We look for the biaxial strain in the (010) plane at which NbMo3N4 (C2/m) has a density of 8.886 g/cm³. A result within 0.010 g/cm³ of this counts as a match. All runs use PBE in the unnamed plane-wave code. To answer this, we work with a short list of settings: -1, -0.5, 0, +0.5 and +1 %. No other settings can be used for the runs.

We begin at 0 %. This first run gives 8.829 g/cm³.

At this point the result is too low. Here a basic fact helps us: stretching a crystal usually lowers its density. Following it, we choose −1 % for the next run and obtain 8.935 g/cm³.

A straight line through the last two runs reaches the target at about −0.54 %. The nearest setting available is −0.5 %, and it gives 8.883 g/cm³.

This is close enough to the target of 8.886 g/cm³, so the search ends after three runs.

For reference, here are all the runs from this example, listed in the order they were made.

```
strain (%)	density (g/cm³)
0	8.829
-1	8.935
-0.5	8.883
```